# Search among crystals of the WC type for a target Young's modulus

It is to be determined which of 12 crystals of the WC type reaches a Young's modulus of 184.8 GPa, with a tolerance of 10.0 GPa. The calculations are run one candidate at a time in VASP 6.6.1, with PBE. From earlier calculations, the following values of formation energy are available for the candidates:

| candidate | formation energy (eV/atom) |
|---|---|
| CoCu | 0.1483 |
| MoN | −0.3325 |
| ZnCd | 0.0955 |
| MoSb | 0.2518 |
| TaAl | −0.1908 |
| HfS | −1.5061 |
| MoP | −0.6789 |
| NiPd | 0.0910 |
| MoC | −0.1899 |
| AgAu | −0.0365 |
| NbP | −1.0244 |
| TaP | −0.9436 |

Earlier results for crystals of the WC type show that those with a higher formation energy mostly have a lower Young's modulus. This was used to guide the choice of candidates.

The search is started with NbP. Its Young's modulus is found to be 282.8 GPa. The value lies above the target, and a candidate with a higher formation energy is taken: MoP (−0.6789 eV/atom), which gives 337.7 GPa. Against the rule of thumb, MoP led further from the target, which shows that more than the formation energy matters. The search is continued nonetheless. With the result above the target, MoC is calculated next, as its formation energy of −0.1899 eV/atom is higher. This yields 595.5 GPa. For MoC, the value moved away from the target, contrary to the rule of thumb. The formation energy is therefore not the only factor, and the search goes on. Since the value is too high, a higher formation energy is looked for. MoSb (0.2518 eV/atom) is chosen and gives 187.7 GPa. With this, the sought crystal is found, and no further candidates were calculated.